### The biaxial strain in the (001) plane that gives Co2RhRu (Cmmm) a chosen mean nearest-neighbour distance

At what biaxial strain in the (001) plane does the mean nearest-neighbour distance of Co2RhRu (Cmmm) come to 2.5746 Å, within a tolerance of 0.0030 Å? Calculations with PET-OMat-S in UPET are used to find out. Calculations for this entry are available only at -0.8, 0, +0.8 and +1.6 %.

At 0 %, the starting point, the calculation yields 2.5793 Å.

Given that stretching a crystal usually moves its atoms apart, a result that is too high calls for a move toward -0.8 %. The run there gives 2.5667 Å.

Although -0.8 % and 0 % are adjacent settings whose results enclose the target of 2.5746 Å, neither falls within the tolerance, so the search finds no match. Of the two, 0 % comes closest at 2.5793 Å. A linear interpolation between them suggests the target would be reached near -0.30 %.